Biaxial strain in the (001) plane as a control on the strain normal to the plane of MgSiO3 (C2/c)

This exercise finds the biaxial strain in the (001) plane giving MgSiO3 (C2/c) a strain normal to the plane of -1.47 %, within 0.20 %. All runs are PBE calculations in Quantum ESPRESSO. The calculations can be set up for the following settings and no others: -3, -1.5, +1.5 and +3 %.

The search begins at -3 %, with a result of 2.19 %. It is known that a crystal that is stretched in a plane usually gets thinner across it. The value so far is too high, so the next run uses +1.5 %, with a result of -0.88 %.

A straight line through the last two points hits the target at about +2.4 %. At +3 %, the closest available, we obtain -1.52 %. The result lies within the tolerance, and the target of -1.47 % is met after three runs.